Goal: among 9 films with (110) faces that contain germanium, find one whose work function is 4.37 eV, allowing 0.04 eV either way. We run PBEsol in Quantum ESPRESSO 7.5 for one candidate at a time. We start from the mean nearest-neighbour distance of the candidates, which earlier calculations have already provided.

```
candidate          crystal structure                    film  mean nearest-neighbour distance (Å)
La5Zn2Al3Ge5(110)                  –  8 Å, Zn at the surface                                2.667
MoSiGe(110)                     I4mm                   9.2 Å                                2.550
ZrTiSi2Ge2(110)                 F222                   6.5 Å                                2.514
TiWSi2Ge2(110)                  F222                   8.2 Å                                2.522
Si4GeC(110)                      P-1                   9.2 Å                                2.004
HfTiSi2Ge2(110)                 F222                   6.5 Å                                2.484
La5Al3Ge5Sn2(110)                  –  8 Å, Sn at the surface                                2.696
HfPtGe(110)             half-Heusler                   6.5 Å                                2.581
Ni2SiGe(110)                  Pmc2_1                   8.7 Å                                2.278
```

Earlier results for films with (110) faces that contain germanium show that those with a larger mean nearest-neighbour distance mostly have a smaller work function. We use that to pick the next candidate.

Our first calculation is for HfTiSi2Ge2(110). The result is 4.65 eV. Too high, so the next candidate should have a larger mean nearest-neighbour distance. We take HfPtGe(110) (2.581 Å) and get 4.37 eV. So this crystal matches within the tolerance, and the search stops here.